## Dependence of the lattice parameter c of NaZn2TlF6 (Pmm2) on the pressure and choice of a working point

At which pressure does the lattice parameter c of NaZn2TlF6 (Pmm2) reach 3.958 Å, within 0.006 Å? This is answered by calculations with PBEsol in VASP 6.6.1. We can perform runs at 0, 2.5, 5 and 7.5 GPa, but at no other settings.

A first calculation at 0 GPa returns 4.071 Å.

Because pressure usually shortens the lattice parameters, a result that is too high tells us which side to search next. The protocol takes 5 GPa and obtains 3.992 Å.

Assuming a straight-line dependence through the last two runs, the target would be met at about 7.2 GPa. At 7.5 GPa, the nearest available setting, the result is 3.959 Å.

With this the target of 3.958 Å is met within the tolerance, and the search is complete.